This brief looks for the pressure at which ZrTi2GeO8 (Cm) has a mean nearest-neighbour distance of 1.896 Å, to within 0.001 Å. The calculations use rigid-ion Morse and are run with LAMMPS. For reference, the available settings are 0, 2.5, 5 and 10 GPa, and no others.

The first run, at 10 GPa, gives 1.885 Å.

The current value is too low. From physics, pressure usually brings the atoms closer together, so the search steps to 2.5 GPa. This gives 1.902 Å.

A linear estimate from the last two runs puts the target near 5.1 GPa. The closest setting that can be used is 5 GPa, and it gives 1.896 Å.

With this, the target of 1.896 Å is reached within the tolerance, and no further runs are needed.